At which biaxial strain in the (001) plane does ZnCdO2 (Cm) attain a density of 6.026 g/cm³, within 0.008 g/cm³? The question was addressed by a series of CHGNet 0.3.0 calculations in the chgnet package. Only the settings -1.5, -0.75, 0, +0.75 and +1.5 % can be used for the runs.

An initial calculation at 0 % resulted in 5.967 g/cm³. Because stretching a crystal usually lowers its density, a result that is too low indicates on which side the next setting lies. -1.5 % was therefore run, giving 6.043 g/cm³. As the results at -1.5 % and 0 % fall on either side of the target, -0.75 % was calculated next and gave 6.004 g/cm³. Between -1.5 % and -0.75 %, two adjacent settings, the target of 6.026 g/cm³ is crossed, but neither result is close enough to it. The nearest value is 6.043 g/cm³, for -1.5 %. By linear interpolation, the target would be reached at about -1.17 %.

The runs are summarised below in chronological order.

\begin{tabular}{lr}
\hline
strain (\%) & density (g/cm³) \\
\hline
0 & 5.967 \\
-1.5 & 6.043 \\
-0.75 & 6.004 \\
\hline
\end{tabular}